This search seeks the strain along [11-20] under uniaxial stress at which the band gap of Ga8TeSe7 (P3m1) equals 0.50 eV within 0.01 eV, computed with PBE+D3(BJ) in VASP 6.6.1. The accessible settings are restricted to 0, +0.5, +1 and +1.5 %.

The run at 0 % returns 0.53 eV.
An end setting was tried first, and its result exceeded the target. Settings on one side are left, so +0.5 % is run next, yielding 0.50 eV.
This satisfies the tolerance, and the search is complete after two runs.